One of 12 crystals of four elements is wanted whose longitudinal speed of sound is 7.3 km/s within 0.1 km/s. The longitudinal speed of sound comes from PET-OMat-S runs in UPET 0.3.1, one crystal per run.

Already available for every candidate is its mean atomic mass:

```
candidate         mean atomic mass (u)
ZnPbSeS (R3m)                     95.9
YScIn2N4 (Pmm2)                   52.4
Ni2Pt2Si3Ge (Pm)                  83.1
TaVCN (P-6)                       64.5
TiAlCoIr (P4mm)                   81.5
W2SiGeO8 (Cmm2)                   49.7
Zr2HfMoN4 (C2/m)                  64.1
In4Sb2AsP (R3m)                  101.1
Co6NiPdSi8 (R3)                   46.5
HfTiCN (P3m1)                     63.1
YSc4B2N7 (Cm)                     27.7
Li2AlGaSe4 (Pc)                   53.3
```

In earlier results for crystals of four elements, mean atomic masses and longitudinal speeds of sound mostly move in opposite directions: a higher mean atomic mass, a lower longitudinal speed of sound. The selection follows this trend. Starting with Ni2Pt2Si3Ge, the longitudinal speed of sound comes out at 5.0 km/s. The result is below the target. We move to a lower mean atomic mass and take W2SiGeO8 (49.7 u), which gives 6.9 km/s. A straight line through the last two results puts the target at a mean atomic mass of about 42.7 u. Nearest among the rest is Co6NiPdSi8 (46.5 u), which gives 7.0 km/s. Below the target. Next is YSc4B2N7, whose mean atomic mass is lower at 27.7 u, with a result of 7.3 km/s. That is the crystal sought. Search complete after four runs.